Task: find, among 11 crystals of space group P6_3mc, a crystal whose elastic constant C44 is 14.71 GPa (tolerance 2.00 GPa). Method: PBE, program: VASP 6.6.1, one candidate per run.

The table gives the mean nearest-neighbour distance of the candidates, taken from earlier calculations.

| candidate | mean nearest-neighbour distance (Å) |
|---|---|
| HfSiC2 | 1.96 |
| Be2HgS3 | 2.16 |
| MgCd2Te3 | 2.84 |
| SiPbC2 | 1.98 |
| Ga2InAs3 | 2.52 |
| BaIn2SbP | 2.91 |
| WSiC2 | 1.94 |
| MgBeSe2 | 2.33 |
| K6ZnTe4 | 3.18 |
| LiRuN | 2.08 |
| ScGa2N3 | 1.99 |

For crystals of space group P6_3mc, earlier results indicate that the elastic constant C44 is mostly lower where the mean nearest-neighbour distance is larger. The choice of candidates follows this trend. The first candidate is SiPbC2. Its elastic constant C44 comes out at 76.98 GPa. The last result is too high, so the next candidate has a larger mean nearest-neighbour distance: K6ZnTe4, with 3.18 Å. It gives 7.84 GPa. Too low. Next is a crystal with a smaller mean nearest-neighbour distance, namely BaIn2SbP (2.91 Å), which gives 23.60 GPa. The search ends without a match. From the results so far and the rule that guided the search, the wanted crystal should have a mean nearest-neighbour distance between 2.91 Å and 3.18 Å, but none of the untried candidates falls in that interval. The closest result was that of K6ZnTe4, at 7.84 GPa.